# Locating a wanted density among crystals of two elements

This section searches 11 crystals of two elements for one whose density is 8.485 g/cm³, within 0.400 g/cm³. Each candidate is calculated in turn with BLYP+D4 in VASP 6.6.1. The table below gives the known mean atomic mass of each candidate.

```
candidate,mean atomic mass (u)
FeO (WC type),36
HfN (rock salt),96
HfO2 (rutile),70
TaC (rock salt),96
ZnS (wurtzite),49
CdSe (wurtzite),96
TiCo3 (Cu3Au type),56
TlF (rock salt),112
MgSi (P4/mmm),26
MgS (rock salt),28
PbS (rock salt),120
```

Among crystals of two elements, a higher mean atomic mass has mostly gone with a higher density in earlier results, and the search uses this as a guide.

For the first candidate, HfO2, the calculated density is 9.167 g/cm³. This is too high, so a crystal with a lower mean atomic mass is next: TiCo3, whose mean atomic mass is 56 u. It gives 8.254 g/cm³. With this, the search has found the crystal it was looking for after two runs.